**Setting the density of Zn4SiGe3N8 (P1) by means of the strain along [010] under uniaxial stress**

The question here is at which strain along [010] under uniaxial stress the density of Zn4SiGe3N8 (P1) reaches 5.51 g/cm³, within 0.01 g/cm³. I answered it with r2SCAN+D3(BJ) calculations in the unnamed code. I could run the calculations only at the following settings: -2.4, -1.2, 0, +1.2 and +2.4 %.

The starting point was -1.2 %, where the value came out as 5.61 g/cm³. It is known that stretching a crystal usually lowers its density. Because the current value was too high, this pointed to +1.2 % as the next setting, and the run there gave 5.54 g/cm³. According to a linear estimate, the target lies at about +2.2 %. The run at +2.4 %, as close to this as the settings allow, gave 5.51 g/cm³. This falls within the tolerance, and the search was complete.